The target is a mean nearest-neighbour distance of 2.3406 Å, within 0.0300 Å, among 12 crystals of four elements. The mean nearest-neighbour distance is obtained for one candidate at a time from MACE-MPA-0 calculations in MACE 0.3.16.

Prior to the search, the mean atomic mass of each candidate is known. These values are given below.

| candidate | structure | mean atomic mass (u) |
|---|---|---|
| Hf2TiNbO8 | Cmm2 | 52.1 |
| CsGaSeO | Pmm2 | 74.4 |
| InCu3Ag2Sn2 | Pm | 94.8 |
| CaCd2C3N6 | C2/m | 32.1 |
| CoPtRu6Si8 | Pm | 67.8 |
| FeCuSn2O6 | R3 | 45.3 |
| PbSbBrO2 | I4mm | 88.2 |
| La2TiCuO6 | Fm-3m | 48.5 |
| TiTa2NbO8 | Cmmm | 52.6 |
| CaTi2PbO6 | Amm2 | 43.9 |
| Ba3CaRu2Se9 | P-3m1 | 91.0 |
| Al4In4SbAs7 | Pm | 75.8 |

Earlier results for crystals of four elements show that those with a higher mean atomic mass mostly have a larger mean nearest-neighbour distance. This guides the choice of candidates. Starting with Al4In4SbAs7, the calculation gives a mean nearest-neighbour distance of 2.5372 Å. As the value exceeds the target, the next candidate is chosen with a lower mean atomic mass. This is CsGaSeO (74.4 u), which yields 2.3234 Å. The result matches the target of 2.3406 Å, so this is the crystal that was looked for.